The question is at which pressure the lattice parameter a of Ti (hcp) reaches 2.81 Å, within 0.01 Å. I answered it with calculations using PBEsol in VASP 6.6.1. As for the grid, it covers 0, 3, 6, 9 and 12 GPa and nothing in between, since no other settings could be run.

The first run, at 9 GPa, gives 2.83 Å. The value so far is too high. Since pressure usually shortens the lattice parameters, the next setting to try is 12 GPa, which gave 2.81 Å. That is within tolerance of the target, so the search stops here.